Using VASP at the PBEsol level, we searched for the share of Si replaced by Ge giving PdPtSi2 (P2_1/m) a lattice parameter a of 5.5428 Å, within 0.0030 Å. Only 0, 6.25, 12.5 and 25 % can be used as settings for the runs.

We started at 12.5 %, which gives 5.5857 Å. That is too high, and one run does not show which way to go, so we tried 0 % next, which gives 5.5419 Å. That meets the tolerance, and the search finishes after two runs.